### Candidates among crystals that contain copper for a specified minimum optical phonon frequency

I search 10 crystals that contain copper for a minimum optical phonon frequency of 81.0 cm⁻¹ ± 3.0 cm⁻¹, calculating one candidate after another with PET-OMat-S in UPET 0.3.1.

Earlier calculations supply the following bulk moduli for the candidates.

<table>
<tr><th>candidate</th><th>structure</th><th>bulk modulus (GPa)</th></tr>
<tr><td>TiAl3Cu</td><td>P3m1</td><td>90.7</td></tr>
<tr><td>YZnCu</td><td>Imm2</td><td>69.4</td></tr>
<tr><td>Al3Cu2Pt</td><td>P4/mmm</td><td>133.2</td></tr>
<tr><td>NaCu2</td><td>cubic Laves</td><td>58.8</td></tr>
<tr><td>CuAgAuSn</td><td>Pmmm</td><td>88.6</td></tr>
<tr><td>Al4Cu5Ir</td><td>C2/m</td><td>121.4</td></tr>
<tr><td>V3Cu2</td><td>I4/mmm</td><td>164.9</td></tr>
<tr><td>BaNiCu2</td><td>R3m</td><td>54.5</td></tr>
<tr><td>Al3CoCuPt</td><td>P4mm</td><td>149.3</td></tr>
<tr><td>NiCuRu2</td><td>Cm</td><td>223.3</td></tr>
</table>

I rely on a trend from earlier results for crystals that contain copper: those whose bulk modulus is higher mostly have a minimum optical phonon frequency that is higher.

First, NiCuRu2: 119.6 cm⁻¹. Above the target, so the next candidate should have a lower bulk modulus. V3Cu2, at 164.9 GPa, gives 134.5 cm⁻¹. V3Cu2 moved the result further from the target, so the bulk modulus alone is not a reliable guide. Being too high, this pointed to a crystal with a lower bulk modulus. The choice was CuAgAuSn, with 88.6 GPa, and it gave 40.4 cm⁻¹. Drawing a straight line through the last two points, I expect the target at a bulk modulus of roughly 121.5 GPa. I pick Al4Cu5Ir (121.4 GPa) and get 75.5 cm⁻¹. The linear estimate from the last two runs is a bulk modulus near 126.5 GPa. The closest remaining candidate is Al3Cu2Pt, at 133.2 GPa. It gives 80.2 cm⁻¹. The result is close enough to 81.0 cm⁻¹. I take this crystal as the answer.